## Finding the biaxial strain in the (0001) plane at which GdInN2 (R-3m) reaches a target band gap

Target: a band gap of 0.529 eV for GdInN2 (R-3m), with a tolerance of 0.020 eV. We vary the biaxial strain in the (0001) plane and calculate each case with PBE in VASP 6.6.1. The settings we can actually compute are 0, +1, +2 and +3 %, and no others.

Run one, at 0 %: 0.914 eV. The first run used an end of the available range and gave a value above the target. Only settings on one side remain, so +2 % is run next. It gives 0.662 eV.

Fit a straight line to the last two results and the target lands at roughly +3.1 %. At +3 %, the nearest setting, we get 0.526 eV. The result matches 0.529 eV within the tolerance, which ends the search after three runs.